The task is to locate the biaxial strain in the (0001) plane at which NbN (NiAs type) reaches a density of 8.323 g/cm³, with a tolerance of 0.020 g/cm³. Calculations were done with r2SCAN in VASP. Runs are available only at 0, +1, +2 and +3 %.

Run 1 was made at +2 % and gave 8.088 g/cm³. At this stage the value is too low. Given that stretching a crystal usually lowers its density, 0 % is the setting to try. It returns 8.332 g/cm³. Since this is within tolerance, the search ends after two runs. An exact value of 8.323 g/cm³ would correspond to roughly +0.07 %, interpolated between runs.